Target: a Drude plasma energy of 8.622 eV for Mo (bcc), within 0.020 eV. Variable: biaxial strain in the (001) plane. Method: r2SCAN in the unnamed code. The available settings are limited to -1.6, -0.8, 0, +0.8 and +1.6 %.

The search begins at -0.8 %, with a result of 8.764 eV. Above target, direction not yet known. A second run at 0 % yields 8.629 eV. The result lies within tolerance. Total: two runs.